Which pressure gives the lattice parameter b we want for Al2CoNi (P2_1)

We want the pressure at which Al2CoNi (P2_1) has a lattice parameter b of 4.56 Å, to within 0.01 Å. To find it we run PBEsol in the unnamed plane-wave code at several settings. Only 0, 3, 6 and 9 GPa are available as settings for a run.

Our first setting is 9 GPa. It gives 4.49 Å. The current result is too low. It helps to recall that pressure usually shortens the lattice parameters. Following that, we moved to 3 GPa, with a result of 4.53 Å. A straight line through the last two runs reaches the target at about -1.5 GPa. The nearest setting we can use is 0 GPa, and it gives 4.56 Å. This is within the tolerance, and the search is complete after three runs.